Runs with PBEsol in GPAW 26.7.0 determine at which pressure the lattice thermal conductivity at 300 K of GaAs (zinc blende) comes to 37.80 W/(m K), within 0.30 W/(m K). The available settings are limited to 0, 1, 2 and 3 GPa.

Starting at 0 GPa, the result is 35.69 W/(m K).

With the value of the first run too low at the extreme setting, the search can proceed in one direction only. It continues with 1 GPa, giving 37.20 W/(m K).

The direction was right, the step too short. A run further on, at 2 GPa, gives 38.74 W/(m K).

With the target of 37.80 W/(m K) falling between the results for the neighbouring settings 1 GPa and 2 GPa, and neither within tolerance, the search ends without a match. The best available setting is 1 GPa, giving 37.20 W/(m K). The target would be reached at about 1.4 GPa on a straight line between the two.